Tuning the volume per atom of Sc2AlInN4 (Imma) by pressure

The aim was to find the pressure at which the volume per atom of Sc2AlInN4 (Imma) came to 10.881 Å³, within 0.020 Å³. The runs used PBEsol in GPAW. Only a fixed set of settings was available for the simulations: 0, 3, 6 and 9 GPa.

The first run, at 6 GPa, gave 10.591 Å³.

The value so far was too low. Since pressure lowers the volume per atom, the next run used 3 GPa, which gave 10.730 Å³.

The last two runs, joined by a straight line, pointed to roughly -0.3 GPa. At 0 GPa, the closest setting on offer, the result was 10.878 Å³.

This matched 10.881 Å³ closely enough, and the search was complete.